**Determination of the shear strain between [001] and [010] at which W3Si5Ge (Cm) reaches a specified mean nearest-neighbour distance**

The aim is to determine the shear strain between [001] and [010] for which W3Si5Ge (Cm) attains a mean nearest-neighbour distance of 2.609 Å, within a tolerance of 0.002 Å. The calculations are carried out in GPAW 26.7.0 with PBE. Calculations are available only at the following settings: 0, +1.5, +3 and +4.5 %.

The initial setting is 0 %, and the corresponding result is 2.618 Å.

At the extreme setting used first, the value was too high. This leaves only the settings on one side to be tried. The run at +1.5 % gives 2.610 Å. The deviation from the target is within the tolerance, and the search stops here.